Which biaxial strain in the (0001) plane brings the minimum direct gap of AlGa4InP6 (R3) to 0.85 eV? We accept anything within 0.03 eV. To find out, we run LDA in VASP 6.6.1. The structures were relaxed beforehand. That was done with PBEsol. The catch is that runs exist for -2, -1, 0, +1 and +2 % and for nothing in between.

The search begins at 0 %, which gives 1.16 eV. Too high. With only one point, the direction is unclear. A second run at −1 % gives 1.30 eV. A linear estimate from the last two points puts the target near +2.2 %. We run at +2 %, the closest available setting. That gives 0.85 eV. This is close enough to 0.85 eV. We are done, after three runs.